The search covers 14 crystals of space group R-3m and looks for a band gap of 0.77 eV ± 0.04 eV. Each candidate gets its own PBEsol calculation in ABINIT. The crystal structures come from an earlier relaxation with PBE. For every candidate, the mean atomic mass is known in advance:

```json
[
  {"candidate": "Li7Ag2N3", "mean atomic mass (u)": 26},
  {"candidate": "SiSn", "mean atomic mass (u)": 73},
  {"candidate": "CoPdO2", "mean atomic mass (u)": 49},
  {"candidate": "NaCoO2", "mean atomic mass (u)": 28},
  {"candidate": "CoAgO2", "mean atomic mass (u)": 50},
  {"candidate": "NaYbSe2", "mean atomic mass (u)": 88},
  {"candidate": "TaNb4C5", "mean atomic mass (u)": 61},
  {"candidate": "NaYSe2", "mean atomic mass (u)": 67},
  {"candidate": "ScGaN2", "mean atomic mass (u)": 36},
  {"candidate": "NaYbTe2", "mean atomic mass (u)": 113},
  {"candidate": "LiCoO2", "mean atomic mass (u)": 24},
  {"candidate": "ScInN2", "mean atomic mass (u)": 47},
  {"candidate": "ZrRuN2", "mean atomic mass (u)": 55},
  {"candidate": "SiGe", "mean atomic mass (u)": 50}
]
```

For crystals of space group R-3m, earlier results link a higher mean atomic mass to a smaller band gap in most cases. The search uses this to pick candidates.

The search begins with SiSn, whose band gap is 0.00 eV. The result stays under the target. The next candidate, ScGaN2, has a lower mean atomic mass (36 u) and gives 0.79 eV. That is within the tolerance, so this crystal is the one sought. The search stops here.